# Locating the strain along [0001] under uniaxial stress at which HfWN2 (P-6m2) reaches a target Fermi velocity

At which strain along [0001] under uniaxial stress does the Fermi velocity of HfWN2 (P-6m2) reach 2.726 ×10⁵ m/s, within 0.010 ×10⁵ m/s? This is answered with PBEsol calculations in PySCF. Structures: relaxed with PBE prior to these calculations. Runs are available only at -2.4, -1.6, -0.8 and 0 %.

The first run, at 0 %, gives 2.689 ×10⁵ m/s. The first run used the setting at one end of the range, and its value came out too low. That leaves only the settings on one side, so -1.6 % is tried next. It gives 2.808 ×10⁵ m/s. A straight line through the last two runs reaches the target at about -0.50 %. The nearest available setting, -0.8 %, gives 2.729 ×10⁵ m/s. The result lies within tolerance. Total: three runs.